# Finding the pressure that gives Mg2AsBr (R3m) the wanted mean nearest-neighbour distance

For Mg2AsBr (R3m), I'm looking for the pressure that gives a mean nearest-neighbour distance of 2.5348 Å ± 0.0040 Å, using vdW-DF-cx in SIESTA. Calculations were possible at 0, 2, 4, 6 and 8 GPa, and at no other settings.

The first calculation, at 0 GPa, gives 2.5942 Å. Pressure usually brings the atoms closer together. Given that the value is too high, 2 GPa is the sensible next setting, and it gives 2.5603 Å. Drawing a straight line through the last two results puts the target near 3.5 GPa. I ran the nearest setting, 4 GPa, and got 2.5357 Å. That meets the target of 2.5348 Å within the tolerance. The search is finished.